The question was at which share of Ga replaced by Al the lattice parameter a of GaN (wurtzite) reaches 3.1150 Å, within 0.0030 Å. We answered it with PBEsol calculations in the unnamed plane-wave code. Runs were only possible at 0, 33.3, 66.7, 83.3 and 100 %.

A first run was made at 83.3 % and gave 3.1235 Å. Because the value was too high and one run gave no direction, we made a second run at 66.7 %. It came out at 3.1339 Å. The last two runs, joined by a straight line, pointed to about 97 %. The next run was at 100 %, the nearest available setting, and gave 3.1138 Å. This was within the tolerance, so the search ended after three runs.